## Setting the band gap of LaAlO3 (cubic perovskite) by adjusting the strain along [001] under uniaxial stress

The band gap of LaAlO3 (cubic perovskite) depends on the strain along [001] under uniaxial stress, and the task is to find the setting at which it equals 3.07 eV within 0.02 eV. All calculations use PBEsol in the unnamed plane-wave code. The calculations are possible at the settings -3, -2, -1 and 0 % and at no others.

As a starting point, a run at 0 % yields 3.45 eV. The search began at one of the two extreme settings, and the value obtained there was too high. This leaves only the settings on a single side as options, and -2 % was run next. It gave 3.20 eV. A straight line through the last two results reaches the target at about -3.0 %. The nearest available setting is -3 %, which gives 3.08 eV. This is within the tolerance, and the search ends here after three runs.